We want the strain along [0001] under uniaxial stress that brings the density of TaCo3 (R-3m) to 11.875 g/cm³, give or take 0.020 g/cm³. Calculations with MACE-MPA-0, run in MACE 0.3.16, are used to find it. The set-up allows 0, +1.5, +3 and +4.5 % only, so any answer has to come from one of these.

At 0 % the calculation returns 12.186 g/cm³. Current result too high. Physically, stretching a crystal usually lowers its density. That points towards +1.5 %, which returns 12.088 g/cm³. Drawing a straight line through the last two points puts the target near +4.8 %. We run the nearest available setting, +4.5 %, and get 11.884 g/cm³. This meets the target of 11.875 g/cm³ to within the tolerance, and the search ends.